# Which of the crystals that contain lithium has the required maximum zone-centre phonon frequency without LO shift

Our task is to find, among 12 crystals that contain lithium, a crystal whose maximum zone-centre phonon frequency without LO shift equals 891 cm⁻¹ within 20 cm⁻¹. Calculations with PET-OMat-S in UPET 0.3.1 are carried out for one candidate at a time. Earlier work has established the bulk modulus of all candidates. The values are as follows.

| candidate | structure | bulk modulus (GPa) |
|---|---|---|
| Li6SeC | P-6m2 | 35.75 |
| Li6CoPb2 | P-62m | 32.88 |
| Li2V3MnO8 | R3m | 113.39 |
| Li2HfMoO6 | R3 | 113.19 |
| SrLi2Si2 | I4/mmm | 34.15 |
| CaLiP | P-62m | 49.38 |
| LiAl2AgTe4 | I-4 | 34.01 |
| Li3Zn | Fm-3m | 22.39 |
| LiNiAgTe2 | C2/m | 39.88 |
| Li12WMoN8 | P-4m2 | 82.01 |
| Li2TaPO6 | R3 | 173.32 |
| Li3NiC4 | Immm | 69.23 |

For crystals that contain lithium, earlier results indicate that the maximum zone-centre phonon frequency without LO shift is mostly higher where the bulk modulus is higher. The choice of candidate is guided accordingly.

1. The first calculation, for Li2V3MnO8, yields a maximum zone-centre phonon frequency without LO shift of 629 cm⁻¹.
2. The value lies below the target, which points to a crystal with a higher bulk modulus. For Li2TaPO6, with 173.32 GPa, the result is 904 cm⁻¹.

This meets the requirement, and the search is complete after two runs.